### Biaxial strain in the plane normal to [001] needed for a given shortest interatomic distance in CdS (zinc blende)

For CdS (zinc blende), the aim is to locate the biaxial strain in the plane normal to [001] at which the shortest interatomic distance equals 2.554 Å within 0.001 Å. The runs below were done with PBE in the unnamed plane-wave code. For this question the available runs cover -2.5, -2, -1.5, -1, -0.5, 0, +0.5, +1, +1.5 and +2 % only.

Starting at 0 %, the calculation gives 2.566 Å.

So far the result is too high. It is known that stretching a crystal usually moves its atoms apart, so −2 % is the natural next step, and it gives 2.556 Å.

A linear estimate from the last two results puts the target near −2.40 %, so the next run is at −2.5 %, the closest setting available, and gives 2.554 Å.

The value is close enough to the target of 2.554 Å, which ends the search after three runs.